Task: find the biaxial strain in its plane at which the maximum zone-centre phonon frequency without LO shift of MoS2 (single layer) reached 456 cm⁻¹, within 1 cm⁻¹. Calculations were run with r2SCAN in GPAW. Settings available for the runs: -1.2, 0, +1.2 and +2.4 %. Nothing in between could be run.

First run at 0 %: 468 cm⁻¹. Too high. With only one point the direction was not known, so a second run followed at -1.2 %, giving 473 cm⁻¹. From a straight line through the last two points, the target lay at about +2.9 %. At +2.4 %, the nearest available setting, the result was 455 cm⁻¹. This result was close enough to the target of 456 cm⁻¹, within the tolerance, and the search was finished.